Finding the pressure that gives In (I4/mmm) a target basal-plane product of resistivity and mean free path

For In (I4/mmm), we look for the pressure that gives a basal-plane product of resistivity and mean free path of 6.48 ×10⁻¹⁶ Ω m² within 0.03 ×10⁻¹⁶ Ω m², using PBEsol calculations in the unnamed code. The setup permits runs at 0, 0.5, 1 and 2 GPa. No intermediate or further settings enter the calculation.

At 0 GPa, the first calculation yields 6.69 ×10⁻¹⁶ Ω m².

With the first setting at the edge of the range and its value too high, the search has only one direction to go. It proceeds to 1 GPa, which gives 6.54 ×10⁻¹⁶ Ω m².

The last step goes the right way but not far enough, so we continue to 2 GPa. It gives 6.41 ×10⁻¹⁶ Ω m².

The search ends without a match. Settings 1 GPa and 2 GPa sit next to each other and their results enclose 6.48 ×10⁻¹⁶ Ω m², yet both miss the tolerance. The nearer one is 1 GPa at 6.54 ×10⁻¹⁶ Ω m². Interpolating linearly between them gives roughly 1.46 GPa.

We collect every run from the steps above in the following table, in the order of execution.

\begin{tabular}{lr}
\hline
pressure (GPa) & basal-plane product of resistivity and mean free path (×10⁻¹⁶ Ω m²) \\
\hline
0 & 6.69 \\
1 & 6.54 \\
2 & 6.41 \\
\hline
\end{tabular}